The volume per atom of Ba3Ti2SnO9 (P4/mmm) depends on the pressure. Using PBE in CP2K, we search for the setting that brings it to 13.60 Å³, within 0.07 Å³. Each run must use one of the following settings: 0, 4, 8 and 16 GPa.

We begin at 16 GPa and obtain 12.61 Å³. The value obtained so far is too low. Since pressure lowers the volume per atom, the next run uses 4 GPa, which gives 13.44 Å³. A straight line through the last two runs reaches the target at about 1.7 GPa. The nearest available setting is 0 GPa, which gives 13.79 Å³. The settings 0 GPa and 4 GPa are neighbours, and the target of 13.60 Å³ lies between their results, but neither result is within the tolerance. The closer of the two is 4 GPa, with 13.44 Å³. A straight line between the two results reaches the target at about 2.2 GPa.